At what strain along [1-100] under uniaxial stress does the uniaxial stress of Zn5Se2S3 (R3m) reach -1.434 GPa, within 0.200 GPa? We answer this with PET-MAD-S 1.6 calculations in UPET 0.3.1. Runs are limited to -2, -1, +1 and +2 %, and no intermediate settings are available.

We begin at -2 %, which gives -1.766 GPa. Physically, more stretching needs more tensile stress. As the value so far is too low, the next run was made with +1 %, which yields 0.872 GPa. Since the results at -2 % and +1 % bracket the target, we choose -1 %, which lies between the two, and obtain -0.886 GPa. No setting meets the tolerance. The target of -1.434 GPa lies between the results for the neighbouring settings -2 % and -1 %, but neither is close enough. The closer of the two is -2 %, with -1.766 GPa, and a straight line between the two results reaches the target at about -1.6 %.